Matching a wanted band gap within crystals that contain sulfur

The goal is a crystal with a band gap of 2.2 eV. A deviation of up to 0.1 eV is accepted. There are 8 crystals that contain sulfur to choose from. We calculate them one by one with PBE in GPAW 26.7.0. The geometries come from an earlier relaxation with r2SCAN. The mean atomic mass of each candidate is already known. The table lists it.

| candidate | structure | mean atomic mass (u) |
|---|---|---|
| ZnS | zinc blende | 49 |
| Cd2TeS | R-3m | 96 |
| Cs2LiVS4 | Fddd | 56 |
| HfMoS4 | Cmmm | 67 |
| CdHgS2 | Pca2_1 | 94 |
| MgPbS2 | Pmmn | 74 |
| ScCdS2Cl | P2/m | 51 |
| Cd2SnSe2S | I4mm | 89 |

For crystals that contain sulfur, a higher mean atomic mass mostly goes with a smaller band gap. The search uses this trend to pick candidates. The search begins with CdHgS2, which gives a band gap of 0.4 eV. This lies below the target. We therefore try ScCdS2Cl, whose mean atomic mass is lower, at 51 u. Its result is 1.1 eV. The value falls short of the target. A lower mean atomic mass is called for. ZnS has 49 u and gives 2.2 eV. The crystal matches the target within the tolerance. The search ends.